Screening of crystals of four elements for a target formation energy

A formation energy of -1.932 eV/atom, within 0.090 eV/atom, is the target for a search among 15 crystals of four elements. Each candidate is calculated in turn with HSE06 in the unnamed code.

The volume per atom of each candidate is known from earlier calculations and is listed below.

| candidate | structure | volume per atom (Å³) |
|---|---|---|
| SrCuAuGe2 | I-4m2 | 20.1 |
| NiCuPd2Sn4 | C2/m | 18.9 |
| Sc3AgAs2Se2 | P-4m2 | 28.1 |
| Ga3InBBi5 | R3m | 30.9 |
| AlWSeS3 | Amm2 | 19.7 |
| ZnCu2GeSe4 | I-42m | 22.1 |
| Ti2VSi4Ge2 | C222 | 13.9 |
| Ba2SrRuO6 | R-3 | 15.5 |
| Cu4SiGeTe6 | Cm | 26.7 |
| Mn2AlAgO4 | I-42m | 13.0 |
| Hf2Co4Si3Ge | Amm2 | 13.2 |
| MgAg2GeSe4 | I-4 | 26.1 |
| Zr2TiGeO8 | Cmm2 | 11.2 |
| Sr2TiPtO6 | I4/m | 12.0 |
| TaAlMoC | P6_3mc | 13.6 |

Among crystals of four elements, a larger volume per atom has mostly gone with a higher formation energy in earlier results. The choice of candidate is guided by this.

1. A value of -0.394 eV/atom is calculated for the first candidate, NiCuPd2Sn4.
2. With the result too high, Zr2TiGeO8 is calculated next, as its volume per atom of 11.2 Å³ is smaller. The value obtained is -2.937 eV/atom.
3. By linear estimate, the target corresponds to a volume per atom of about 14.2 Å³. The next candidate is therefore Ti2VSi4Ge2, whose volume per atom is 13.9 Å³. It gives -0.466 eV/atom.
4. A straight-line estimate through the last two results gives a volume per atom of about 12.3 Å³. The nearest remaining candidate, Sr2TiPtO6 at 12.0 Å³, yields -2.423 eV/atom.
5. The last two results, joined by a straight line, point to a volume per atom of about 12.5 Å³. The candidate Mn2AlAgO4, with 13.0 Å³, lies closest and gives -1.914 eV/atom.

The crystal sought is thereby found, and no further candidates are examined.